The aim is to find, among 17 sheets that contain sulfur, one with an electron affinity of 3.99 eV ± 0.08 eV. Candidates are calculated one by one with rev-vdW-DF2 in CP2K 2026.2.

The band gap of each candidate is known from earlier calculations:

```
candidate           form  band gap (eV)
SnS         single layer            1.6
PtSnS4      single layer            1.3
W2SeS3      single layer            1.9
PtSnSe3S        2 layers            0.6
ZrHf3Se6S2  single layer            0.5
WSeS            3 layers            1.2
BiSBr       single layer            1.6
Nb2Sn3S10       2 layers            0.4
ZrHf3SeS7   single layer            1.0
TiS3        single layer            0.3
HfPtS4      single layer            0.8
GeSnS4      single layer            1.1
WMoTe3S     single layer            1.0
NbS2Cl2         2 layers            1.5
ZrSeS           2 layers            0.6
SbSBr       single layer            0.7
HfS3        single layer            1.2
```

Among sheets that contain sulfur, earlier results link a larger band gap to a smaller electron affinity in most cases. We use this to choose.

ZrHf3Se6S2 is calculated first. The electron affinity is 5.37 eV. To bring the value down, a crystal with a larger band gap is chosen. This is WSeS (1.2 eV), which gives 3.99 eV. This is the crystal sought. The search ends after two runs.